### Candidates from crystals that contain gallium with a prescribed band gap

We sought, among 13 crystals that contain gallium, a crystal with a band gap of 3.7 eV, within 0.1 eV. The band gap was calculated for one candidate at a time with BLYP in SIESTA 5.4.2. The crystal structures had previously been relaxed with PBE. The table below lists the candidates together with their mean atomic mass, which is known in advance.

```
candidate          mean atomic mass (u)
GaBO3 (R-3c)                         26
Nb3Ga (Pm-3n)                        87
Ga3SbAs2 (I-4m2)                     80
V3Ga (Pm-3n)                         56
ScAlGa2O6 (R3)                       31
AlGaIn2O6 (R3)                       42
GaAlN2 (Cm)                          31
GaRu3 (P6_3/mmc)                     93
GaPb2BiO6 (Fm-3m)                    79
Al4Ga3InN8 (P1)                      34
Sc2AlGaO6 (R3)                       28
AlGaO3 (C2/m)                        29
MgAlGaO4 (R3m)                       26
```

The choice of the next candidate draws on earlier results for crystals that contain gallium, in which a higher mean atomic mass was mostly accompanied by a smaller band gap.

We began with GaAlN2, obtaining a band gap of 3.0 eV. As the result falls short of the target, we turned to GaBO3, whose mean atomic mass is lower (26 u). The calculated value is 3.7 eV. This crystal is therefore the one sought, and the search ends here.